## Choosing among crystals of space group P4/mmm to match a set formation energy

We want to find, among 11 crystals of space group P4/mmm, one with a formation energy of −3.275 eV/atom, give or take 0.100 eV/atom. Candidates are calculated one after another with MACE-MPA-0 in MACE. From previous calculations, the mean nearest-neighbour distance of each candidate is as follows.

| candidate | mean nearest-neighbour distance (Å) |
|---|---|
| LuSc2BiO6 | 2.1711 |
| Ba3ZrRu2O9 | 2.2069 |
| BaCaTi2O6 | 2.1218 |
| TiMoC2 | 2.1736 |
| TaNbCN | 2.2183 |
| Cd7Si | 3.1103 |
| InPbO2 | 2.5637 |
| LiZr2SbO6 | 2.2362 |
| NbSnPb2S6 | 2.6271 |
| NbPb2SbO6 | 2.2136 |
| Ba2HfTaO6 | 2.2519 |

In earlier work on crystals of space group P4/mmm, the formation energy has generally been higher where the mean nearest-neighbour distance is larger, so we pick candidates with that in mind. The search begins with LiZr2SbO6, giving −2.422 eV/atom. Since the value is too high, a crystal with a smaller mean nearest-neighbour distance comes next. That is BaCaTi2O6, at 2.1218 Å, and it yields −3.227 eV/atom. This crystal is the one sought, which ends the search after two runs.